Finding the biaxial strain in the (001) plane that gives TiHClO (Pmm2) a wanted maximum atomic spin moment

We determine the biaxial strain in the (001) plane for which the maximum atomic spin moment of TiHClO (Pmm2) equals 0.83 μB within 0.01 μB, and we do so by running PBEsol calculations in GPAW. Only the settings -1.6, -0.8, 0, +0.8 and +1.6 % are open to us for calculations.

We begin with a run at 0 %, which gives 0.69 μB.
The result falls short of the target. To find the direction, we need a second run, and at +0.8 % it gives 0.76 μB.
The last two runs suggest, by a straight line, that the target lies at about +1.60 %. We therefore run at +1.6 %, the closest available choice, and get 0.83 μB.
The result falls within the tolerance, so no further run is needed.